**Screening crystals of space group P-4m2 that contain carbon by elastic constant C11**

This report follows a search among 15 crystals of space group P-4m2 that contain carbon. The target is an elastic constant C11 of 304.52 GPa within 10.00 GPa, and we calculate each candidate with PET-OMat-S in UPET. Earlier calculations provide the mean nearest-neighbour distance of each candidate, listed below.

| candidate | mean nearest-neighbour distance (Å) |
|---|---|
| GePb2C | 2.49 |
| GeSn4C3 | 2.28 |
| TiSiC2 | 1.95 |
| Si14GeC | 2.23 |
| Ti3V3Tl2C2 | 2.25 |
| Sc2Co3Ru3C2 | 2.12 |
| GeSn2C | 2.38 |
| TaSiC2 | 1.97 |
| Pb3C | 2.58 |
| HfSiC2 | 2.00 |
| Sc2Fe3Ru3C2 | 2.13 |
| GePb4C3 | 2.40 |
| TiSi3C4 | 1.92 |
| VGeSnC | 2.23 |
| Si4GeC3 | 1.97 |

Earlier results for crystals of space group P-4m2 that contain carbon show that those with a larger mean nearest-neighbour distance mostly have a lower elastic constant C11, and this guides the choice. First we calculate GePb4C3 and obtain 109.89 GPa. Too low. We therefore turn to HfSiC2, whose mean nearest-neighbour distance is smaller at 2.00 Å, and obtain 307.04 GPa. This is the crystal in question, and the search ends after two runs.